At which strain along [11-20] under uniaxial stress does the band gap of InGaZnO4 (R3m) reach 1.09 eV, within 0.01 eV? I answer this question with optPBE-vdW calculations in VASP. I can only run the calculation at the following settings: -4.5, -3, -1.5 and 0 %.

I begin at 0 %, which gives 1.12 eV. At the extreme setting I started from, the result was too high. With just one direction left open, −3 % is next, and it gives 1.06 eV. From the last two runs, a straight line suggests about −1.5 %. I take −1.5 %, the nearest available setting, which gives 1.09 eV. With this I have reached 1.09 eV within the tolerance, after three runs in all.